**Screening crystals of space group Pm-3m for a target shear modulus**

Which of 12 crystals of space group Pm-3m has a shear modulus of 82 GPa, within 8 GPa? To find out, we calculate the shear modulus for one candidate after another with MACE-MPA-0 in MACE 0.3.16.

Below is the mean nearest-neighbour distance of every candidate as obtained in earlier calculations.

```
candidate  mean nearest-neighbour distance (Å)
Ta3NbC4                                 2.2402
Ba3GaO                                  2.9616
CaLi2Si                                 2.7306
Ti4C3N                                  2.1557
Zn3PbTe4                                3.0162
La3ScN                                  2.7963
Sr4Te3S                                 3.2902
Mn12Si3Ge                               2.4207
Y3ScO                                   2.6499
GdB6                                    1.8383
Ni3PbC                                  2.1362
Sr3ZnO                                  2.8078
```

To pick candidates, we rely on what earlier results for crystals of space group Pm-3m show: those with a larger mean nearest-neighbour distance mostly have a lower shear modulus.

1. Starting with Ni3PbC, the shear modulus is 42 GPa.
2. Below target. A candidate with a smaller mean nearest-neighbour distance is taken: GdB6, mean nearest-neighbour distance = 1.8383 Å, giving 77 GPa.

With this result the search is complete, as this crystal is the one we set out to find.